We want the biaxial strain in the (001) plane at which LaS (rock salt) has a density of 5.696 g/cm³, to within 0.010 g/cm³. To find it we run PBEsol in the unnamed plane-wave code at several settings. The setup allows runs at 0, +1, +2 and +3 % and at nothing in between.

We start at 0 % and get 5.803 g/cm³. Our last value was too high, and since stretching a crystal usually lowers its density, we know where to look next. The run at +2 % gives 5.601 g/cm³. A linear estimate from the last two runs points to about +1.1 %. We run at the closest available setting, +1 %, and get 5.700 g/cm³. This is within the tolerance, and the search is complete after three runs.